Aim of this series: pick out, from 14 crystals of space group P-43m, a crystal with a linear thermal expansion coefficient at 300 K of 6.3 ×10⁻⁶/K within 0.3 ×10⁻⁶/K, calculating one candidate at a time with PBEsol in Quantum ESPRESSO. The table below records the Debye temperature of the candidates, taken from earlier calculations.

| candidate | elastic Debye temperature (K) |
|---|---|
| Zn3CdTe4 | 204 |
| MgZn3Te4 | 209 |
| Li4Al4Si3Ge | 603 |
| Zn3HgTe4 | 194 |
| Al3InSb4 | 254 |
| Zn3BeSe4 | 305 |
| GaAl3As4 | 366 |
| Mg4Ag4Sb3As | 203 |
| Be3CdTe4 | 260 |
| Al3InAs4 | 331 |
| Al3InP4 | 439 |
| Al4SbP3 | 432 |
| Zn3HgS4 | 278 |
| Ga4SbAs3 | 306 |

Among crystals of space group P-43m, a higher Debye temperature had mostly gone with a smaller linear thermal expansion coefficient at 300 K in earlier results. The search was steered by this.

The search began with Al4SbP3. Result: 3.4 ×10⁻⁶/K. To bring the value up toward the target, a lower Debye temperature was tried: Al3InAs4, at 331 K, which gave 4.3 ×10⁻⁶/K. Since the value was too low, the next candidate needed a lower Debye temperature. Zn3HgS4, at 278 K, was run and gave 6.1 ×10⁻⁶/K. That matched the target of 6.3 ×10⁻⁶/K within the tolerance, and the search among crystals stopped here.